We want to find the biaxial strain in the (100) plane that brings the in-plane stress of YTaO4 (P2/c) to −2.09 GPa, with a tolerance of 0.30 GPa, using PET-MAD-S 1.6+D3(BJ) calculations in UPET. Runs are available only at -1, -0.5, +0.5 and +1 %, and no intermediate settings may be used.

A first calculation at +0.5 % yields 1.30 GPa. So far the value is too high. Since more stretching needs more tensile stress, the next setting should lie on the side that corrects this, and we therefore try −0.5 %, which gives −1.52 GPa.

The value moved the right way, though not far enough. A run further on, at −1 %, gives −3.00 GPa. The search therefore ends without a setting that satisfies the tolerance. Between the neighbouring settings −1 % and −0.5 % the result passes through the target of −2.09 GPa, but neither run lands close enough to it. The best we can offer is −0.5 %, with −1.52 GPa. Interpolating linearly between the two results, we would expect to reach the target at about −0.69 %.